The task is to find a volume per atom of 17.17 Å³, within 0.50 Å³, among 11 crystals that contain vanadium. Candidates are calculated one at a time using PBE in VASP.

The known mean atomic mass of all candidates is listed in the following table.

| candidate | structure | mean atomic mass (u) |
|---|---|---|
| BaV3 | Cu3Au type | 72.5 |
| CaV3 | Cu3Au type | 48.2 |
| V3F | Fm-3m | 43.0 |
| SrV3 | Cu3Au type | 60.1 |
| VH | P4/nmm | 26.0 |
| VGe3 | P6/mmm | 67.2 |
| VN | I4mm | 32.5 |
| VAl4N2 | P1 | 26.7 |
| Rb2V | Pn-3m | 74.0 |
| VSi2 | I4/mmm | 35.7 |
| V3Si | Pm-3n | 45.2 |

The choice is guided by earlier results for crystals that contain vanadium: where the mean atomic mass is higher, the volume per atom is mostly larger as well.

The calculation for VH, the first candidate, yields a volume per atom of 7.88 Å³.

Since the value is below the target, we turn to VSi2, with a higher mean atomic mass of 35.7 u. It returns 12.84 Å³.

Linear estimate from the last two results: a mean atomic mass of about 44.2 u. The nearest remaining candidate, V3Si at 45.2 u, gives 12.99 Å³.

To raise the value, the next candidate has a higher mean atomic mass. This is CaV3 at 48.2 u, giving 17.24 Å³.

That meets the target of 17.17 Å³ within the tolerance. The search ends here, after four runs.